**HfTiO4 (Pmmm): setting the uniaxial stress by strain along [010] under uniaxial stress**

For HfTiO4 (Pmmm), the uniaxial stress depends on strain along [010] under uniaxial stress. Which value gives -6.1 GPa, within 0.6 GPa? PBE calculations in VASP decide. We may pick from -1.5, -0.75, +0.75 and +1.5 %. No other setting can be run.

First try: +1.5 %. This gives 5.5 GPa.

We know that more stretching needs more tensile stress. The current value is too high. This points to -0.75 % as the next setting. The result is -2.9 GPa.

By a straight line through the last two points, the target lies at about -1.61 %. The run at -1.5 %, the nearest setting, gives -6.0 GPa.

The result matches -6.1 GPa within the tolerance. We stop here.

For reference, every run is listed below in sequence.

```
strain (%)	uniaxial stress (GPa)
1.5	5.5
-0.75	-2.9
-1.5	-6.0
```